Of 14 crystals that contain zinc, we looked for one with a band gap of 0.9 eV to within 0.2 eV, calculating the band gap with HSE06 in VASP for one candidate at a time. Structural relaxation had been done separately, with r2SCAN. The known mean atomic mass of all candidates is given below.

```
candidate             mean atomic mass (u)
Zn3HgTe2S2 (P3m1)                     89.5
Rb2ZnSeSO6 (R-3m)                     40.3
Mg2ZnO3 (P-3m1)                       27.0
ZnHgTeSe (P3m1)                      118.1
ZnAlAsSe (R3m)                        61.6
MgZnSe2 (P-6m2)                       61.9
Zn2BeSeS2 (P3m1)                      47.1
MgZn3O4 (Pm)                          35.6
ZnHg3S4 (P-43m)                       99.4
Zr2Zn4SiGeN8 (P1)                     41.0
ZnSnO3 (R3c)                          46.4
Zn3CdSi2Ge2O12 (P1)                   35.1
MgZnS2 (R3m)                          38.5
LiZnN (half-Heusler)                  28.8
```

Earlier results for crystals that contain zinc showed that those with a higher mean atomic mass mostly had a smaller band gap, and this guided the choice.

1. We started with ZnSnO3, which gave 3.1 eV.
2. To bring the value down, we picked Zn3HgTe2S2, with a higher mean atomic mass of 89.5 u, and obtained 0.2 eV.
3. Too low: the next choice was MgZnSe2, whose mean atomic mass was lower at 61.9 u. The result was 1.0 eV.

It met the target of 0.9 eV, so no further crystals were examined.